Finding the biaxial strain in the (0001) plane at which SrZn2Sb2 (P-3m1) reaches a target volume per atom

To find the biaxial strain in the (0001) plane that brings the volume per atom of SrZn2Sb2 (P-3m1) to 27.41 Å³ (tolerance 0.07 Å³), we ran a series of PBEsol calculations in the unnamed plane-wave code. Only the settings 0, +1.5, +3 and +4.5 % are accessible in the present set of runs.

We started at 0 %, which gives 26.38 Å³. At this stage the result was too low. It is known that stretching a crystal usually gives it more volume, so +1.5 % was chosen next, giving 26.88 Å³. At +3 %, the setting closest to the linear estimate of +3.1 %, the result is 27.37 Å³. The result agrees with the target of 27.41 Å³ within the tolerance, so the search stopped here.